The aim is to find, among 11 crystals that contain nitrogen, a crystal whose density is 7.50 g/cm³ to within 0.30 g/cm³. Each candidate is calculated in turn with HSE06 using the unnamed plane-wave code. The table below gives the mean atomic mass of each candidate, which is already available.

```
candidate	structure	mean atomic mass (u)
GaN	zinc blende	41.87
NbAgN2	R-3m	57.20
TiW2CN2	Cm	75.93
TiTa2N	P4/nmm	105.94
TaWN2	P3m1	98.20
Ta2VCN2	Pm	75.48
Hf3VN4	Pmmm	80.31
Au3N	ReO3 type	151.23
ScZrN2	R-3m	41.05
Ta2WMoN4	Amm2	87.21
Ti4CN3	Cmmm	30.69
```

The choice of candidates is guided by earlier results for crystals that contain nitrogen, in which a higher mean atomic mass has mostly gone together with a higher density.

1. The search begins with Hf3VN4, for which the density is 11.92 g/cm³.
2. That is too high, so the next candidate should have a mean atomic mass that is lower: Ti4CN3, with 30.69 u. It gives 5.39 g/cm³.
3. Drawing a straight line through the two most recent results suggests a mean atomic mass near 46.72 u, so the next candidate is GaN, with 41.87 u, which yields 6.11 g/cm³.
4. From a straight line through the last two points, the target should lie at a mean atomic mass of around 63.45 u. NbAgN2, at 57.20 u, is the closest of those left and gives 7.11 g/cm³.
5. The last two results, joined by a straight line, suggest a mean atomic mass of about 63.18 u. That makes Ta2VCN2 the next choice, with 75.48 u, and it returns 11.69 g/cm³.

Going by the results so far and the rule that guided the search, the crystal we want should have a mean atomic mass somewhere between 57.20 u and 75.48 u, but none of the candidates still untried falls in that range. The closest result came from NbAgN2, at 7.11 g/cm³, so this is where the search ends after five runs.